Question: which of 11 crystals that contain iron has a volume per atom of 9.516 Å³, within 0.300 Å³? The volume per atom is calculated with PBEsol in SIESTA, one candidate at a time. For every candidate, the mean atomic mass is already known. It is listed below.

```
candidate  structure  mean atomic mass (u)
FeCo2           C2/m                    58
Cd13Fe          C2/m                   108
Fe2Ni2O         Cmmm                    49
Li2Fe2AsP       P4mm                    39
FeCuSe2         P3m1                    69
FeCo2Pd3        Pmm2                    82
FeNiPt2         P3m1                   126
NaFeN         P6_3mc                    31
Fe4Co5Pd        Cmmm                    62
FePd          P4/mmm                    81
MgFeO3           R-3                    26
```

The choice follows a trend seen in earlier results for crystals that contain iron. There, a higher mean atomic mass mostly means a larger volume per atom. Li2Fe2AsP is calculated first. It gives 13.563 Å³. Above the target. A lower mean atomic mass is needed, so MgFeO3 comes next, with 26 u. Its result is 9.483 Å³. This crystal meets the target. Done.